## Searching crystals that contain phosphorus for a given band gap

Which of these 13 crystals that contain phosphorus has a band gap of 1.99 eV, within 0.08 eV? We find out by calculating band gap for one candidate after another with HSE06 in VASP. For the structures, we started from ones relaxed with PBEsol. We start from the mean atomic mass of each candidate, which is already known:

```
candidate       structure  mean atomic mass (u)
AlIn2Sb2P           I-4m2                    89
Cd3P2            P4_2/nmc                    80
Si2P2S             Cmc2_1                    30
Ba2LaPO6            Fm-3m                    54
In3BP4              P-43m                    60
GaInSbP        I2_12_12_1                    84
Mg3AsP               Cmme                    36
In2PN                P3m1                    69
Al3GaSb3P              Cm                    68
CsAgP2S6             Imm2                    50
In4SbP3             P-43m                    84
Ba3SrMg2P3Cl3          Cm                    62
In2B2SbP3            Fmm2                    58
```

For crystals that contain phosphorus, a higher mean atomic mass has mostly gone with a smaller band gap in earlier results, so that's a useful guide here.

First up is Ba3SrMg2P3Cl3: 0.74 eV. Too low. Next is CsAgP2S6, whose mean atomic mass is lower at 50 u, and it gives 1.98 eV. That's within the tolerance of the target, so we have found our crystal.